## Minimum direct gap of GeO2 (rutile) as a function of thickness of a film with (100) faces

PBEsol calculations in Quantum ESPRESSO locate the thickness of a film with (100) faces that gives GeO2 (rutile) a minimum direct gap of 2.83 eV, within 0.04 eV. The available runs cover 4.4, 6.6, 8.9 and 11.1 Å and no settings in between.

The search begins at 6.6 Å, which gives 2.44 eV. The value falls short of the target. A single run gives no direction, so we try 8.9 Å next and get 2.22 eV. The direction is wrong. A run on the other side, at 4.4 Å, yields 2.80 eV. This lies within the tolerance around the target of 2.83 eV, so the search stops after three runs.